## Search over the biaxial strain in the (001) plane for a target volume per atom of KFeSeS (Cc)

At which biaxial strain in the (001) plane does the volume per atom of KFeSeS (Cc) come to 26.787 Å³, within 0.080 Å³? This is determined with MACE-MPA-0 in MACE 0.3.16. Calculations are available for 0, +1.2, +2.4 and +3.6 % only.

A first run at 0 % gives 25.237 Å³. It is known that stretching a crystal usually gives it more volume. As the current value is too low, +1.2 % is run next and gives 25.720 Å³. From the last two runs, a straight line suggests about +3.9 %. The closest setting available is +3.6 %, which yields 26.749 Å³. This result lies within the tolerance, so no further runs are made.